Selecting the pressure for a given volume per atom in TaNbV2Si4 (Pmmm)

The question considered here is which pressure brings the volume per atom of TaNbV2Si4 (Pmmm) to 13.8 Å³, to within 0.1 Å³. It is answered by calculations in UPET 0.3.1 with PET-OMat-S. Runs were possible at 0, 4, 8 and 12 GPa only, and the discussion below is confined to these settings.

At 12 GPa, the initial calculation yields a value of 13.6 Å³. At 4 GPa, the calculation gives 14.1 Å³. This setting was selected because the preceding value was too low and because pressure lowers the volume per atom. The straight line defined by the last two results crosses the target at roughly 8.8 GPa. The run at 8 GPa, the nearest setting, gives 13.8 Å³. This lies within the tolerance, and the search therefore ends after three runs.